Crystals of three elements screened by effective electron mass

The task is to find, among 11 crystals of three elements, one with an effective electron mass of 0.49 mₑ, within 0.01 mₑ. Candidates are calculated one after another with PBE+D3 in VASP. Earlier calculations provide the band gap of all candidates, listed here.

```
candidate  structure  band gap (eV)
Mg4HgO5         Immm           0.83
K2BrCl        P4/mmm           4.62
Na3ClO         Pm-3m           2.12
Ga3InSe4        P3m1           0.52
Al4Se3S         P3m1           1.21
CsRb3H4        Pm-3m           2.47
Na3IO          Pm-3m           2.11
Ga4AsP3         Amm2           1.23
Al3SbAs2       I-4m2           1.14
Na3BrO         Pm-3m           1.94
SiGeS4           I-4           2.21
```

Earlier results for crystals of three elements show that those with a larger band gap mostly have a larger effective electron mass, and we use this to guide the choice.

Starting with Na3IO, we obtain 0.27 mₑ. Since the result is below the target, the next candidate should have a larger band gap. We choose CsRb3H4 (2.47 eV), which gives 0.49 mₑ. The result is within the tolerance, so this is the crystal we were looking for.